Goal: find the share of In replaced by Ga that brings the formation energy of ScInN2 (P3m1) to −1.28 eV/atom within 0.01 eV/atom, using LDA calculations in CP2K. Runs are available only at 0, 33.3, 66.7 and 100 %.

At 0 % the result is −1.15 eV/atom. The first run was at the end of the setting range, and its value was too high. With only one direction left, I moved to 33.3 %, which gave −1.22 eV/atom.

From the last two runs, a linear estimate points to about 62 %, so I chose 66.7 % as the nearest available setting. It gives −1.29 eV/atom. That meets the target within tolerance. I ended the search after three runs.

I list the runs here in the sequence in which I carried them out.

```
share replaced (%)	formation energy (eV/atom)
0	-1.15
33.3	-1.22
66.7	-1.29
```